Target: a defect formation energy of 5.91 eV, within 0.20 eV, among 12 sodium vacancies. Candidates were calculated one by one with PBE in Quantum ESPRESSO. The table gives the outward shift of the neighbours of each candidate, taken from earlier calculations.

```
candidate  crystal structure                                                                  defect  mean outward shift of neighbours (Å)
NaCd3                  Fm-3m                                            Na vacancy, cell of 31 atoms                                −0.329
NaLiNb2O6                 R3                                            Na vacancy, cell of 39 atoms                                 0.064
NaLiO               P6_3/mmc                                            Na vacancy, cell of 23 atoms                                −0.088
Na2LiF3                P-3m1                                            Na vacancy, cell of 23 atoms                                 0.111
NaLiPt4                F-43m                                            Na vacancy, cell of 23 atoms                                −0.107
Na5Ag3O4              I4/mmm                             Na vacancy (10-fold site), cell of 23 atoms                                 0.050
NaBr               rock salt                                            Na vacancy, cell of 31 atoms                                 0.090
NaCrSeS                  R3m                                            Na vacancy, cell of 27 atoms                                 0.015
Na2AuAs                 Cmcm                                            Na vacancy, cell of 31 atoms                                −0.063
NaBi                  P4/mmm                                            Na vacancy, cell of 31 atoms                                −0.070
NaAlO2                  R-3m  Na vacancy, +1.2% biaxial strain in the (0001) plane, cell of 27 atoms                                 0.043
Na2CaOF2              P4/mmm                                            Na vacancy, cell of 23 atoms                                 0.117
```

The choice is guided by earlier results for sodium vacancies: in these, a larger outward shift of the neighbours usually comes with a higher defect formation energy.

The first candidate is the Na vacancy in NaBi, with a defect formation energy of 0.38 eV.

The result is below the target, so we moved to the Na vacancy in Na2LiF3, whose outward shift of the neighbours is larger at 0.111 Å. It gives 5.87 eV.

This is the crystal sought, so the search ends here.